The band gap of crystals of space group P-4m2 and the choice of a crystal

The question is which of 12 crystals of space group P-4m2 has a band gap of 2.288 eV, within 0.100 eV. The band gap is calculated with PBE in SIESTA, one candidate at a time. The geometries come from an earlier relaxation with LDA.

The table gives the known mean atomic mass of each candidate.

| candidate | mean atomic mass (u) |
|---|---|
| YNbO4 | 40.97 |
| La2Co3AuSi4 | 76.39 |
| Hf4TiWSi2O16 | 52.41 |
| LaNbO4 | 49.30 |
| La2Fe3AuSi4 | 75.47 |
| ScNbO4 | 33.64 |
| LaTaO4 | 63.98 |
| Hf4TiSi2GeO16 | 47.78 |
| TiTaO4 | 48.80 |
| NbAlO4 | 30.65 |
| TaAlO4 | 45.32 |
| La2Mn3AuSi4 | 75.19 |

Among crystals of space group P-4m2, a higher mean atomic mass has mostly come with a smaller band gap in earlier results, which guides the selection.

The first candidate is ScNbO4, with a band gap of 1.794 eV. This result is too low, so a crystal with a lower mean atomic mass is taken next: NbAlO4, with a mean atomic mass of 30.65 u. It gives 2.227 eV. This crystal is therefore the one sought, found after two runs.